**K2SnCl6 (P4/mnc): finding the strain along [001] under uniaxial stress that gives the wanted mean nearest-neighbour distance**

The mean nearest-neighbour distance of K2SnCl6 (P4/mnc) should come to 2.6335 Å (tolerance 0.0004 Å). The strain along [001] under uniaxial stress is varied, and each setting is calculated with r2SCAN in VASP. Runs can be done only at -3, -1.5, 0, +1.5 and +3 %.

The first setting tried is 0 %, which gives 2.6309 Å. So far the value is too low. Known from physics: stretching a crystal usually moves its atoms apart. Next run uses +1.5 % and gives 2.6335 Å. That is within the tolerance of the target, so the search stops here.